**Which of the crystals of space group Amm2 has the wanted density**

Which of these 13 crystals of space group Amm2 comes to a density of 7.81 g/cm³, within 0.30 g/cm³? Each is calculated in turn with PBEsol using SIESTA 5.4.2.

Each candidate's mean atomic mass is already available, as listed here.

```
candidate	mean atomic mass (u)
WMoN2	76.95
RbNbS3	54.91
BaSn2PbO6	67.79
Nb3CN2	53.12
GaIn3AsN3	66.39
Mg6AgSb	46.93
Co2Cu3AgSn2	81.72
TiPtSi4	59.21
NaNbS3	42.42
KNbS3	45.64
Nb3B2C	52.06
Mg5Zn3	39.71
LiNbS3	39.21
```

The choice of candidate follows a pattern seen earlier for crystals of space group Amm2. Where the mean atomic mass is higher, the density is mostly higher as well.

First comes Mg5Zn3, whose density is 3.62 g/cm³. Since the value falls short of the target, RbNbS3 follows, with a higher mean atomic mass of 54.91 u. It yields 3.87 g/cm³. The result is below the target. We turn to WMoN2, whose mean atomic mass is higher at 76.95 u, and obtain 12.70 g/cm³. The last two results, joined by a straight line, reach the target at a mean atomic mass of about 64.74 u. Next comes GaIn3AsN3, the closest left at 66.39 u, which gives 6.30 g/cm³. Based on a straight line through the last two values, the target lies at a mean atomic mass of approximately 68.88 u. The closest candidate not yet calculated is BaSn2PbO6, at 67.79 u, and its result is 7.98 g/cm³. The search stops here, since this crystal meets the requirement. It took five runs.